### Screening crystals that contain sulfur for one particular minimum direct gap

Which of 14 crystals that contain sulfur has a minimum direct gap of 7.594 eV, within 0.100 eV? The minimum direct gap is calculated with PBE0 in VASP, one candidate at a time. Before these calculations, the structures had already been relaxed with PBEsol. The following table lists the known mean atomic mass of each candidate:

| candidate | structure | mean atomic mass (u) |
|---|---|---|
| Sc2CS | P3m1 | 33.5 |
| Cd4TeSeS2 | P3m1 | 90.0 |
| ZrHfSi2S8 | I-4m2 | 48.5 |
| BaCu2S2 | I4/mmm | 65.7 |
| ScTi2TlS6 | Pmm2 | 53.7 |
| ZnCdSeS | P3m1 | 72.2 |
| BeS | zinc blende | 20.5 |
| Zn3Se2S | I-4m2 | 64.4 |
| LiGaS2 | I-42d | 35.2 |
| GaInCu2S4 | I-4 | 55.0 |
| Na6LiAuS4 | C2/m | 39.2 |
| Zn4Te2SeS | Amm2 | 78.5 |
| Zn4Te3S | Pmm2 | 84.5 |
| LuCuS2 | P3m1 | 75.7 |

Past calculations on crystals that contain sulfur point to a trend. A higher mean atomic mass mostly comes with a smaller minimum direct gap. This guides the choice of candidates. The first calculation is for Na6LiAuS4. It yields 4.651 eV. This is below the target. A candidate with a lower mean atomic mass should help, and BeS has one, at 20.5 u. Its result is 7.561 eV. It lies within the tolerance, so this is the crystal that was sought. The search took two runs.